**GaPd3BiS2 (R-3m): reaching a target in-plane stress by varying the biaxial strain in the (10-10) plane**

The question here is at which biaxial strain in the (10-10) plane the in-plane stress of GaPd3BiS2 (R-3m) comes to -2.23 GPa, to within 0.30 GPa. Calculations with PBE in GPAW are used to find it. We are restricted here to a fixed set of settings, namely -3, -1.5, +1.5 and +3 %.

A first run at -3 % gives a value of -2.98 GPa. We know that more stretching needs more tensile stress. With the current value too low, this points to +1.5 % as the next setting, and the run there gives 1.16 GPa. A linear estimate from the last two runs points to about -2.2 %. The nearest setting we can use is -1.5 %, and it gives -1.42 GPa. The search ends without a matching setting. The settings -3 % and -1.5 % are neighbours, and the target of -2.23 GPa lies between their results, but neither result falls within the tolerance. The closer of the two is -3 %, with -2.98 GPa. A straight line between the two results would reach the target at about -2.3 %.